Adjusting strain along [1-100] under uniaxial stress to reach a target maximum zone-centre phonon frequency without LO shift for Ti2AlCuO6 (R3)

The task is to find the strain along [1-100] under uniaxial stress at which Ti2AlCuO6 (R3) has a maximum zone-centre phonon frequency without LO shift of 699 cm⁻¹, to within 1 cm⁻¹. I use MACE-MPA-0+D3(BJ) in MACE for the runs. Calculations can be run at -3, -2, -1 and 0 %, but not at values in between or beyond these.

The run at 0 % comes first and gives 695 cm⁻¹.

Because the first run, at the end of the range, gave a value that was too low, I could only move in one direction. I chose -1 % and obtained 699 cm⁻¹.

With that, the target is met and no further runs are needed.